The task is to find a maximum lasting d-shell moment of 0.204 μB, within 0.030 μB, among 13 crystals of the CsCl type. Candidates are calculated one at a time using PBEsol+DMFT in w2dynamics. All crystals entered the calculations in structures previously relaxed with r2SCAN. The calculations assume a paramagnet at 600 K. For each candidate, the maximum instantaneous d-shell moment is known from earlier calculations and is shown below.

```
candidate,max. instantaneous moment of a d shell (μB)
AlRh,1.119
NiPt,1.068
TiPt,1.611
GaRh,1.172
NbPt,1.778
VCu,2.330
NiGe,0.960
VCo,1.988
TiAu,1.750
VRe,1.755
AgRu,1.697
WMo,1.713
GaRu,1.468
```

Among crystals of the CsCl type, a larger maximum instantaneous d-shell moment has mostly gone with a larger maximum lasting d-shell moment in earlier results, and the search uses this as a guide.

We begin with VCo, which gives 0.828 μB.

This is too high, so the next candidate has a smaller maximum instantaneous d-shell moment: GaRh, with 1.172 μB. It gives 0.053 μB.

From the last two results, a linear estimate points to a maximum instantaneous d-shell moment of roughly 1.331 μB. Among those left, GaRu is closest with 1.468 μB. It returns 0.159 μB.

Linear estimate from the last two results: a maximum instantaneous d-shell moment of about 1.594 μB. The nearest remaining candidate, TiPt at 1.611 μB, gives 0.265 μB.

Status: no match found. The rule guiding the search, together with the results so far, puts the required maximum instantaneous d-shell moment between 1.468 μB and 1.611 μB. None of the candidates not yet computed lies there. Closest result: GaRu, with 0.159 μB.